This workflow looks for the pressure that brings the mean nearest-neighbour distance of SrZrO3 (cubic perovskite) to 2.2068 Å, allowing a deviation of 0.0020 Å, and answers the question with LDA calculations in VASP 6.6.1. No runs can be made between the listed settings, which are 0, 2.5, 5 and 7.5 GPa.

The initial run is made at 0 GPa and returns 2.2214 Å. The value obtained so far is too high. Because pressure usually brings the atoms closer together, the search moves to 5 GPa, which gives 2.2016 Å. The target lies between the results at 0 GPa and 5 GPa, so the next run is at 2.5 GPa, between the two. It gives 2.2112 Å. Between 2.5 GPa and 5 GPa, two neighbouring settings, the result crosses the target of 2.2068 Å, although neither run lands within the tolerance. The workflow reports 2.5 GPa as the closest, with 2.2112 Å, and notes that interpolating linearly between the two results gives about 3.6 GPa.

The following table gathers the runs from the preceding steps, kept in the order in which they were made.

\begin{tabular}{lr}
\hline
pressure (GPa) & mean nearest-neighbour distance (Å) \\
\hline
0 & 2.2214 \\
5 & 2.2016 \\
2.5 & 2.2112 \\
\hline
\end{tabular}